The density of Si2Ge3Sn (P3m1) should come to 4.535 g/cm³, give or take 0.010 g/cm³. We vary the pressure and compute the density with PBE in GPAW 26.7.0. The available settings are 0, 1, 2 and 3 GPa. No other settings can be run.

First run: 0 GPa, giving 4.428 g/cm³. The value so far is too low. Since pressure raises the density, the next setting is 2 GPa. It gives 4.566 g/cm³. At 0 GPa and 2 GPa the value is on opposite sides of the target. A run at 1 GPa gives 4.499 g/cm³. The search ends without a match. The target of 4.535 g/cm³ falls between the results for 1 GPa and 2 GPa, but both miss the tolerance. 2 GPa comes closest, at 4.566 g/cm³. Linear interpolation gives about 1.5 GPa for the target.